Finding the biaxial strain in the (001) plane that gives Cu2B2SeS3 (C2) a wanted in-plane stress

The aim is to find the biaxial strain in the (001) plane at which Cu2B2SeS3 (C2) has an in-plane stress of -2.1 GPa, to within 0.4 GPa. Runs are made with r2SCAN in the unnamed plane-wave code. The calculations are limited to -2, -1, +1 and +2 %, and no other settings are possible.

We start at +1 % and obtain 2.1 GPa.

Current value: too high. Because more stretching needs more tensile stress, the search moves toward -1 %. Result: -2.2 GPa. The result falls within the tolerance. No further runs are needed.